The task: find the pressure that gives Ta (bcc) a density of states near the Fermi level of 1.284 states/eV per atom, within 0.006 states/eV per atom. We calculate with PBE in VASP 6.6.1. Our data set gives results at 0, 5, 10 and 20 GPa only.

At 0 GPa the calculation gives 1.351 states/eV per atom.

The first run used a setting at one end of the range and gave a value that is too high. Only settings on one side remain. The next run therefore uses 10 GPa, which gives 1.285 states/eV per atom. That is close enough to 1.284 states/eV per atom, and we stop here after two runs.